At what biaxial strain in the (0001) plane is the density of Zr2CN (R-3m) 7.062 g/cm³, to within 0.010 g/cm³? We find out with PET-OMAD-S calculations in UPET 0.3.1. Runs are possible only at -1.5, -0.75, 0, +0.75 and +1.5 %.

At +1.5 %, the first result is 6.934 g/cm³. With the value too low, the search turns to +0.75 %, because stretching a crystal usually lowers its density. The run gives 7.000 g/cm³. A straight line through the last two runs reaches the target near +0.05 %. The nearest available setting is 0 %, which gives 7.066 g/cm³. The result is close enough to the target of 7.062 g/cm³. The search stops here.

This table collects the runs described above and keeps their original order.

```
strain (%)  density (g/cm³)
1.5                   6.934
0.75                  7.000
0                     7.066
```